Goal: a mean nearest-neighbour distance of 2.6200 Å ± 0.0400 Å among 11 crystals of space group Amm2 that contain germanium. Candidates are calculated one by one (PBE, GPAW 26.7.0). Known mean atomic mass of each candidate:

| candidate | mean atomic mass (u) |
|---|---|
| Co2Pt4Ge3 | 124.01 |
| ZrGeO3 | 42.37 |
| Ca2GeSn | 67.87 |
| HfGeO3 | 59.82 |
| Ta2SiGe3 | 101.31 |
| TiNbGe4 | 71.88 |
| WGeO5 | 48.07 |
| TiGeO3 | 33.70 |
| Y2Re4SiGeC2 | 104.74 |
| NbWSi2Ge2 | 79.70 |
| V2SiGe3 | 57.98 |

The choice is guided by earlier results for crystals of space group Amm2 that contain germanium: a higher mean atomic mass mostly means a larger mean nearest-neighbour distance. For NbWSi2Ge2, tried first, the mean nearest-neighbour distance comes out at 2.6930 Å. The result is too high. TiNbGe4, with the lower mean atomic mass of 71.88 u, follows and gives 2.6517 Å. This crystal is therefore the answer, found after two runs.